Let me now determine at which pressure the volume per atom of NbSO (Cmmm) equals 14.70 Å³ to within 0.04 Å³. I calculate it with PET-OMAD-S, running UPET. The runs I have available cover 0, 3, 6 and 9 GPa and nothing in between.

To start, I take 0 GPa and get 15.18 Å³.
The value so far is too high. Since pressure lowers the volume per atom, I move to 6 GPa, which gives 14.68 Å³.
This is near enough to 14.70 Å³, and the search is finished.